Candidates from a set of 13 crystals that contain europium are calculated one at a time with PET-OMat-S in UPET 0.3.1, until one shows a volume per atom of 30.370 Å³ within 0.700 Å³.

Each candidate's mean atomic mass, known in advance, appears in the table below.

```
candidate           mean atomic mass (u)
EuPbTe2 (R-3m)                     153.6
EuBi2BrO4 (P4/mmm)                  89.2
BaEuTi2O6 (P4/mmm)                  48.1
NaEuInHg (P4/nmm)                  122.6
EuMg (CsCl type)                    88.1
Eu2TeS (P4/mmm)                    115.9
EuCd2As2 (P-3m1)                   105.3
EuCO3 (R3m)                         42.4
EuGa4 (I4/mmm)                      86.2
KEuCu5Pd5 (Cmm2)                    86.7
Eu2InHg (Heusler)                  154.8
EuCo2Si2 (I4/mmm)                   65.2
SrEuZrHfO6 (F-43m)                  60.5
```

The choice follows a trend from earlier results for crystals that contain europium: those with a higher mean atomic mass mostly show a larger volume per atom. For EuCO3, the first candidate, we obtain a volume per atom of 13.502 Å³. Since the result is too low, the next candidate has a higher mean atomic mass. For Eu2TeS (115.9 u), we obtain 30.709 Å³. The result identifies this crystal as the one sought.